We searched for the biaxial strain in the (0001) plane that gave SrCa2As2 (P-3m1) a mean nearest-neighbour distance of 2.9851 Å, within 0.0040 Å. The calculations used PBEsol in Quantum ESPRESSO 7.5. The available settings were -2.4, -1.2, 0, +1.2 and +2.4 %. No others could be used.

We started at 0 %. The result was 2.9669 Å.

We had a value that was too low. The physics was clear: stretching a crystal usually moves its atoms apart. So +2.4 % came next. Its result was 3.0069 Å.

We drew a straight line through the last two results. It hit the target near +1.1 %. We ran the closest setting, +1.2 %, and got 2.9873 Å.

That fell within the tolerance. No further run was needed.

The table below lists all runs in the order they were made.

```
strain (%)  mean nearest-neighbour distance (Å)
0                                        2.9669
2.4                                      3.0069
1.2                                      2.9873
```